At which biaxial strain in the (001) plane does the mean nearest-neighbour distance of Hg8Te7Se (Pmm2) reach 2.7840 Å, within 0.0010 Å? Calculations with PET-OMAD-S in UPET should answer this. Calculations can be done at -2.4, -1.2, 0, +1.2 and +2.4 % and at no other setting.

The search begins at 0 %, with a result of 2.7804 Å. We are too low at the moment. Since stretching a crystal usually moves its atoms apart, +2.4 % is the sensible next step. It comes out at 2.7909 Å. Going by a straight line through the last two results, the target should be near +0.8 %. At +1.2 %, the nearest setting, we get 2.7847 Å. Good enough. The search is finished.

Every calculation mentioned above appears below, in running order.

```
strain (%)  mean nearest-neighbour distance (Å)
0                                        2.7804
2.4                                      2.7909
1.2                                      2.7847
```